## A search among crystals that contain zirconium for a given bulk modulus

Which of 9 crystals that contain zirconium has a bulk modulus of 145.1 GPa, within 4.0 GPa? The bulk modulus is calculated for one candidate at a time with SevenNet-0 in SevenNet.

Earlier calculations give the volume per atom for each candidate. They are listed below.

```
candidate,structure,volume per atom (Å³)
Zr5C2N3,C2/m,12.683
Zr2Ti2VN5,R-3m,10.631
ZrHfNb2O8,P-4m2,11.330
Ba2ZrPbO6,P4/mmm,15.898
Ba3ZrSn2O9,Cmmm,14.932
Lu3ZrS4,Pm-3m,19.007
ZrHfTiGeO8,P2,12.923
KZr2AlO6,Amm2,19.023
Zr2HfN3,P-3m1,12.101
```

Among crystals that contain zirconium, those with a larger volume per atom mostly have a lower bulk modulus. Earlier results show this. The search uses it. The first calculation, for Zr2HfN3, gives 267.6 GPa. That is too high. The next candidate has a larger volume per atom. It is KZr2AlO6, at 19.023 Å³, and it gives 60.7 GPa. A straight line through the last two results reaches the target at a volume per atom near 16.199 Å³. The closest candidate still left is Ba2ZrPbO6 (15.898 Å³), which gives 119.7 GPa. A linear estimate from the last two results gives a volume per atom of about 14.553 Å³. The nearest remaining candidate is Ba3ZrSn2O9, with 14.932 Å³. Its result is 142.6 GPa. This crystal matches the target. The search ends after four runs.